**Finding the biaxial strain in the (001) plane at which Sc2GeTe2Se2 (Imm2) reaches a target mean nearest-neighbour distance**

We look for the biaxial strain in the (001) plane that brings the mean nearest-neighbour distance of Sc2GeTe2Se2 (Imm2) to 2.670 Å (tolerance 0.001 Å), using LDA in Quantum ESPRESSO. Runs are possible only at -3, -2, -1 and 0 %.

A run at -2 % opens the search with 2.661 Å.

With the value too low, the search turns to 0 %, because stretching a crystal usually moves its atoms apart. The run gives 2.670 Å.

This meets the target of 2.670 Å within the tolerance, and the search stops.